To find where the minimum direct gap of Al2AsP (Pmn2_1) comes to 2.370 eV, within 0.010 eV, we vary the strain along [010] under uniaxial stress and calculate each setting with DD-r2SCANH in VASP 6.6.1. The atomic positions and cell shapes are relaxed beforehand with PBEsol. Each candidate setting must come from this list: -2.4, -1.2, 0, +1.2 and +2.4 %.

Starting at +2.4 %, we get 2.610 eV. No setting lies past the first one, and that first run gives a value that is too high. The search therefore turns to the remaining side and tries +1.2 %, which produces 2.578 eV. That step helped but fell short, and the next run goes further, to -1.2 %, yielding 2.487 eV. The last step went the right way but not far enough, so we move on to -2.4 %. It gives 2.377 eV. This one is within the tolerance, and the search finishes.